The electron affinity of SiGe (Pnma) depends on the thickness of a hydrogen-capped film with (100) faces. Target: 3.901 eV, tolerance 0.004 eV. Each run is a PBE calculation in VASP. The run grid is fixed at 9.8, 13.1, 16.3 and 19.6 Å. Points between these settings cannot be run.

First run, at 19.6 Å: 3.910 eV. The first run used a setting at the end of the range. Its result was too high. Only settings on one side remain. The next run uses 16.3 Å. It gives 3.900 eV. The target was 3.901 eV. This result is within the tolerance, so the search stops.